For ScSe (rock salt), the strain along [110] under uniaxial stress was sought at which the volume per atom equalled 20.622 Å³ to within 0.007 Å³. All runs used PBE in VASP. No runs could be made outside the settings -0.75, 0, +0.75 and +1.5 %.

Run one was done at 0 % and gave 20.571 Å³. Because stretching a crystal usually gives it more volume, and because the value so far was too low, the search continued with +0.75 %. This run gave 20.618 Å³. This was within the tolerance, and the search ended after two runs.